So we have 11 crystals that contain bromine to pick from. Target minimum direct gap: 6.675 eV, tolerance 0.200 eV. Calculations are G0W0@PBE in ABINIT 10.8.3, one crystal at a time. The geometries here were relaxed with PBEsol first. These calculations used them as they were. The table lists the mean atomic mass for each candidate. We have those numbers already.

| candidate | structure | mean atomic mass (u) |
|---|---|---|
| LiBr | wurtzite | 43 |
| PbBrF | P4/nmm | 102 |
| CsBr | rock salt | 106 |
| KBrO3 | R3m | 33 |
| TlBiBr4 | Cmmm | 122 |
| CsPbIBr2 | P4/mmm | 125 |
| AgBr | rock salt | 94 |
| CaBr2 | rutile | 67 |
| CsRbIBr | P4/mmm | 106 |
| CsGeI2Br | Cm | 108 |
| TlPbBr3 | cubic perovskite | 130 |

Earlier results for crystals that contain bromine show a pattern. Those with a higher mean atomic mass mostly have a smaller minimum direct gap. We use that to pick the next candidate.

The first run is TlPbBr3, and it gives 2.283 eV.

Too low. So next we want a lower mean atomic mass. That's CaBr2, at 67 u. It gives 6.788 eV.

Good. This is the crystal we wanted.